## Biaxial strain in the (010) plane required for a target volume per atom in ZrTi2Pb3O9 (Pmm2)

For ZrTi2Pb3O9 (Pmm2), runs with PET-OMat-S+D3(BJ) in UPET were used to locate the biaxial strain in the (010) plane that gives a volume per atom of 12.78 Å³ ± 0.04 Å³. The search is restricted to the computed settings, namely -4.5, -3, -1.5 and 0 %.

Starting at 0 %, the value obtained is 13.54 Å³.

As stretching a crystal usually gives it more volume, and the value obtained so far was too high, the search continued with -1.5 %. The result was 13.29 Å³.

On a straight line through the last two results, the target lies at approximately -4.6 %. At -4.5 %, the closest available setting, the value is 12.78 Å³.

With this result the target of 12.78 Å³ is met within the tolerance, and the search ends.